Calculations with PET-MAD-S 1.6 in UPET are used to locate the strain along [110] under uniaxial stress at which the uniaxial stress of PbSe (rock salt) equals 0.7 GPa to within 0.1 GPa. Runs are available only at -1.6, -0.8, +0.8 and +1.6 %.

Run 1 at −1.6 %: −0.7 GPa. The current value is too low, and more stretching needs more tensile stress. This points to −0.8 % as the next setting. It gives −0.3 GPa.

The last step went the right way but not far enough, so the next run is at +0.8 %. It gives 0.3 GPa. A linear estimate from the last two runs puts the target near +1.87 %. The closest setting available is +1.6 %, and it yields 0.7 GPa. This meets the target of 0.7 GPa within the allowed deviation. No further runs are needed.